### Which biaxial strain in the (001) plane gives the wanted density for AlP (zinc blende)

To find the biaxial strain in the (001) plane that gives AlP (zinc blende) a density of 2.367 g/cm³ (within 0.008 g/cm³), I ran UPET with PET-MAD-S 1.6 at several settings. Keep in mind that the settings are limited to -4.5, -3, -1.5 and 0 %.

First I tried 0 %. The result was 2.344 g/cm³.

So far the value is too low. Since stretching a crystal usually lowers its density, the next setting should be -1.5 %. It gives 2.382 g/cm³. -1.5 % and 0 % are neighbours among the settings. The target of 2.367 g/cm³ lies between their results, but neither is within the tolerance. The closest is -1.5 %, with 2.382 g/cm³. A straight line between the two reaches the target at about -0.9 %.